**Finding the biaxial strain in the (010) plane that sets the mean nearest-neighbour distance of NaLi2F3 (P2/m)**

We look for the biaxial strain in the (010) plane at which NaLi2F3 (P2/m) has a mean nearest-neighbour distance of 2.0804 Å, within 0.0010 Å. The runs use PBEsol in VASP 6.6.1. Calculations exist for -1, -0.5, 0, +0.5 and +1 % and for no other settings.

At 0 %, the first run gives 2.0879 Å. The current value is too high, and stretching a crystal usually moves its atoms apart. We therefore try -0.5 % and get 2.0802 Å. This meets the target: -0.5 % gives 2.0802 Å. The search took two runs. An interpolation between runs puts exactly 2.0804 Å at about -0.487 %.